The aim was to find the biaxial strain in its plane at which the band gap of SnSeS (single layer) reached 0.83 eV, within 0.01 eV. Calculations with LDA in VASP 6.6.1 were used to answer this. The set of settings at which runs could be made was restricted to 0, +0.75, +1.5 and +3 %.

A first calculation was made at 0 %. The result was 0.76 eV. A value that was too low came from the first run, which had used the setting at the end of the range. The search therefore continued with +0.75 % on the only side left, and this run gave 0.80 eV. Following a straight line through the last two points, the target was expected at about +1.31 %. The next run, at +1.5 %, gave 0.83 eV. This value was accepted as within the tolerance, which ended the search.